Using PET-OMAD-S in UPET, I searched for the pressure at which the lattice parameter c of NbN (NiAs type) equals 5.45 Å, within a tolerance of 0.01 Å. Please keep in mind that the runs are restricted to 0, 5, 10, 15 and 20 GPa.

A first run at 0 GPa gave a value of 5.51 Å.

With the result too high, I relied on the fact that pressure usually shortens the lattice parameters. That points towards 10 GPa, which gave 5.45 Å. With this result the target is met within the tolerance, after two runs.